Question: which of the 10 crystals that contain selenium reaches an effective hole mass of 1.886 mₑ, within 0.070 mₑ? It is answered by calculating one candidate at a time with PBEsol in Quantum ESPRESSO 7.5. Earlier calculations give the following values of band gap for the candidates.

```
candidate    structure  band gap (eV)
SiSnSe4             C2          0.950
MgSe2O5           C2/c          3.275
Al4TeSeS2           Pm          1.547
MgZn3SeS3          R3m          1.578
In2CdSe4           I-4          0.832
Be2Cd4Te5Se       Pmm2          0.920
BaMo2Se2O11     Cmc2_1          2.427
Zn5CdSe2S4          Cm          1.327
Zn6Te5Se          P3m1          0.668
Mg4CdSe2S3         R3m          2.113
```

Guide for the choice: in earlier results for crystals that contain selenium, the effective hole mass is mostly larger where the band gap is larger. For In2CdSe4, the first candidate, the calculation gives 0.213 mₑ. To bring the value up, Mg4CdSe2S3 is taken next, since its band gap is larger (2.113 eV). The result is 0.571 mₑ. Since the value is too low, the search moves to a larger band gap. The choice is MgSe2O5 (3.275 eV), which gives 1.913 mₑ. That matches the target of 1.886 mₑ, and the search stops after three runs.